**Setting the volume per atom of AlPd (CsCl type) by means of the biaxial strain in the (110) plane**

Calculations with VASP at the PBE level were used to find the biaxial strain in the (110) plane for which the volume per atom of AlPd (CsCl type) lies within 0.020 Å³ of 14.483 Å³. I could run the calculations only at the following settings: -1, -0.5, 0, +0.5 and +1 %.

My first calculation was made at 0 % and gave 14.558 Å³.

It is known that stretching a crystal usually gives it more volume. Because the current value was too high, this pointed to −0.5 % as the next setting, and the run there gave 14.479 Å³.

The result meets the target of 14.483 Å³ within the tolerance, which ended the search after two runs.

An interpolation between the runs places the exact value of 14.483 Å³ at about −0.475 %.